**Selecting from crystals that contain zinc by band gap**

Using VASP 6.6.1 with HSEsol, the workflow calculates the band gap of 12 crystals that contain zinc one by one until it finds a value of 2.22 eV, within 0.10 eV. These calculations start from structures relaxed in a preceding step with PBE.

The following table lists the known mean atomic mass of each candidate.

```
candidate          mean atomic mass (u)
ZnSiP2 (I-42d)                     38.9
ZnGeP2 (I-42d)                     50.0
MgZnSeS (P3m1)                     50.2
ZnGeN2 (P2_1/c)                    41.5
ZnS (zinc blende)                  48.7
ZnIn6SnN8 (P3m1)                   61.6
Zn2SeS (P-4m2)                     60.4
Sc2ZnN2F2 (F-43m)                  31.6
MgZnO2 (R3m)                       30.4
CaZnGeSe3 (P-6)                    69.2
ZnIr3N (Pm-3m)                    131.2
Zn4Se3S (P-43m)                    66.3
```

Earlier results for crystals that contain zinc indicate that a higher mean atomic mass mostly goes with a smaller band gap, and the workflow uses this to choose among the candidates. Starting the search, MgZnO2 is calculated first and gives 3.17 eV. With the last result too high, MgZnSeS is chosen next for its higher mean atomic mass of 50.2 u. Its calculation gives 2.85 eV. This is too high, so the next candidate should have a higher mean atomic mass. The choice is Zn4Se3S, whose mean atomic mass is 66.3 u, and it gives 2.29 eV. This crystal satisfies the target within the tolerance, which ends the search after three runs.